Screening crystals of three elements for a target Young's modulus

The goal is a Young's modulus of 280 GPa, within 10 GPa, among 10 crystals of three elements. The candidates are calculated one by one with PET-OMAD-S in UPET.

From previous calculations we already know the mean nearest-neighbour distance of each candidate. These values are listed here.

\begin{tabular}{lrr}
\hline
candidate & structure & mean nearest-neighbour distance (Å) \\
\hline
SrCa3Pb12 & Im-3m & 3.4240 \\
Mg2Pt3O8 & P6\_3mc & 2.0013 \\
TiNbN & Pmn2\_1 & 2.0823 \\
Ba4Se3S & Pm-3m & 3.2553 \\
Zr2Nb3N5 & R-3m & 2.2136 \\
Sc3Au2Rh & P-3m1 & 2.7903 \\
TaNbC2 & P4/nmm & 2.2023 \\
Ti5Ru4W & P4/mmm & 2.6418 \\
HfNiSn & half-Heusler & 2.6165 \\
Co4Si3Ge & R3 & 2.3122 \\
\hline
\end{tabular}

The choice is guided by a pattern seen in earlier results for crystals of three elements: a larger mean nearest-neighbour distance mostly comes with a lower Young's modulus. Starting with Ba4Se3S, the Young's modulus is 54 GPa. Below target. The next choice is Co4Si3Ge, with a smaller mean nearest-neighbour distance of 2.3122 Å. Its result is 279 GPa. Since the result agrees with the target value, 280 GPa, within the tolerance, this is the crystal we wanted.